# Finding the shear strain between [0001] and [1-100] at which Al2AsP (R3m) reaches the wanted band gap

At which shear strain between [0001] and [1-100] does the band gap of Al2AsP (R3m) come to 2.012 eV, within 0.007 eV? We answer this with HSE06@PBE calculations in GPAW. Before these calculations, all structures had been relaxed with PBEsol. The available settings are limited to 0, +1.2, +2.4 and +3.6 %.

The first run, at 0 %, gives 2.054 eV. Result of the first run: too high, at the end of the range of settings. The search therefore continues on the one remaining side, with +1.2 %, which gives 2.017 eV. The target, 2.012 eV, is met within tolerance. Search complete.